# Finding the biaxial strain in the (001) plane that sets the density of Na4Ag4Te2SeS (I4mm)

We look for the biaxial strain in the (001) plane at which Na4Ag4Te2SeS (I4mm) has a density of 5.13 g/cm³. A deviation of up to 0.01 g/cm³ is accepted. Each run is an r2SCAN calculation with VASP. The list of possible settings is fixed: 0, +1.2, +2.4 and +3.6 %. Runs at other settings are not possible.

We start at 0 %. The result is 5.33 g/cm³. The last result is too high. The relevant physics is that stretching a crystal usually lowers its density. +1.2 % lies on the side this suggests. Its result is 5.25 g/cm³. Not far enough yet. Continuing in the same direction, we try +3.6 %. This gives 5.13 g/cm³. That is close enough to 5.13 g/cm³. We stop after three runs.